This part looks for a crystal among 9 crystals that contain bismuth whose effective electron mass is 0.40 mₑ, with a tolerance of 0.03 mₑ. Candidates are calculated one after the other with rSCAN, using VASP. A separate method, PBEsol, was used to relax the crystal structures before these calculations were made.

From previous calculations, the band gap is known for all of the candidates. These values are collected in the table.

```
candidate  structure  band gap (eV)
NaZr2BiO6     P4/mmm            2.4
CsZr2BiO6     P4/mmm            2.5
AgBi2S3Cl     P2_1/m            0.9
BaLiBi         P-6m2            0.7
AlFeBi2O6         R3            1.7
LiBiO3           R-3            1.6
ScAl2BiO6      P-3m1            2.4
Ba2TaBiO6       Pmm2            2.1
AgBi2S3Br     P2_1/m            0.9
```

Previous results for crystals that contain bismuth indicate that the effective electron mass is mostly larger where the band gap is larger. This relation guided the search.

AgBi2S3Cl is calculated first, with a result of 0.32 mₑ.

Since the result is below the target, a crystal with a larger band gap is chosen next. This is LiBiO3, whose band gap is 1.6 eV, and it gives 0.38 mₑ.

This matches the target of 0.40 mₑ within the tolerance, so the search among the crystals ends here.